This record asks which of 13 carbon interstitials has a defect formation energy of 1.28 eV, to within 0.20 eV. The defect formation energy is calculated for one candidate at a time with PET-OMAD-S in UPET.

The candidates and their maximum shifts of a host atom, as obtained in earlier calculations, are as follows:

```
candidate  crystal structure                                                                     defect  max. shift of a host atom (Å)
TaNbN                   P3m1                                           C interstitial, cell of 28 atoms                           0.17
Ir2RuWO8                Cmmm                                           C interstitial, cell of 25 atoms                           0.93
AlPtMo6                 Pm-3                                           C interstitial, cell of 33 atoms                           0.39
NbC                   I4/mmm  C interstitial, +1.6% biaxial strain in the (001) plane, cell of 33 atoms                           0.38
MoN                 P6_3/mmc                                           C interstitial, cell of 33 atoms                           0.50
SiC                   P6_3mc                                           C interstitial, cell of 33 atoms                           0.67
CaSi2              CdI2 type                                           C interstitial, cell of 28 atoms                           0.69
Hf4SiCN2                C2/m                                           C interstitial, cell of 25 atoms                           0.22
Zr2Hf2C3N               R-3m                                           C interstitial, cell of 33 atoms                           0.61
ZrTa2C3                 Pmmm                                           C interstitial, cell of 25 atoms                           0.61
Hf2TiWSi8               C222                                           C interstitial, cell of 25 atoms                           0.34
YSc3B8                P6/mmm                                           C interstitial, cell of 25 atoms                           0.45
Nb3Ir                  Pm-3n                                           C interstitial, cell of 33 atoms                           0.41
```

Among carbon interstitials, a larger maximum shift of a host atom has mostly gone with a higher defect formation energy in earlier results. The search used this as a guide.

The search begins with the C interstitial in AlPtMo6, whose defect formation energy comes out at 2.55 eV. With the result too high, the next choice is the C interstitial in Hf4SiCN2, which has a smaller maximum shift of a host atom (0.22 Å). The calculation gives 0.82 eV. Draw a straight line through the last two results. It reaches the target near a maximum shift of a host atom of 0.27 Å. The closest remaining candidate is the C interstitial in Hf2TiWSi8 (0.34 Å), and it gives 2.41 eV. The search ended without a match. On the results gathered and the rule that guided the search, the wanted crystal should have a maximum shift of a host atom between 0.22 Å and 0.34 Å, but none of the untried candidates falls in that range. The closest result was that of the C interstitial in Hf4SiCN2, at 0.82 eV.